This section looks for a crystal among 11 crystals that contain indium whose mean nearest-neighbour distance is 2.44 Å, within 0.02 Å. Candidates are calculated one after another with PET-OMat-S in UPET.

The following table lists the known mean atomic mass of each candidate.

```
candidate      structure  mean atomic mass (u)
Al2InB3Sb3As3         Cm                 65.94
Sc4AlGaIn4N10         Pm                 43.79
In2AsP              R-3m                 83.88
InCo4Ge            P-6m2                 70.53
AlIn4As5             I-4                 86.09
GaIn2As3           I-4m2                 87.35
In2Au3Pd2Si3        P2/m                111.76
Ga3InN4             Amm2                 47.50
InAuSb2             P3m1                138.83
In2BiP               R3m                117.40
Zr2In2CN3         P4/mmm                 58.27
```

Among crystals that contain indium, a higher mean atomic mass has mostly gone with a larger mean nearest-neighbour distance in earlier results, and the search uses this as a guide.

For In2AsP, the first candidate, the result is 2.80 Å. With the result too high, Sc4AlGaIn4N10 follows, having a lower mean atomic mass of 43.79 u. It gives 2.23 Å. A straight line through the last two results puts the target at a mean atomic mass of about 58.56 u. Of the remaining candidates, Zr2In2CN3 comes nearest (58.27 u), and it gives 2.32 Å. A linear estimate from the last two results gives a mean atomic mass of about 77.58 u. With 70.53 u, InCo4Ge is the closest of the remaining crystals, and it yields 2.43 Å. With this result, the search has found its crystal.